Target: an in-plane stress of 0.57 GPa (tolerance 0.10 GPa) for SrSn2As2 (R-3m), adjusted through the biaxial strain in the (0001) plane. Method: MACE-MPA-0, MACE. Calculations are available only at -1.6, -0.8, +0.8 and +1.6 %.

Starting at −1.6 %, the calculation gives −1.13 GPa.

It is known that more stretching needs more tensile stress. As the value so far is too low, the next run used +0.8 % and yielded 0.53 GPa.

With this result inside the tolerance, the search is complete. It required two runs.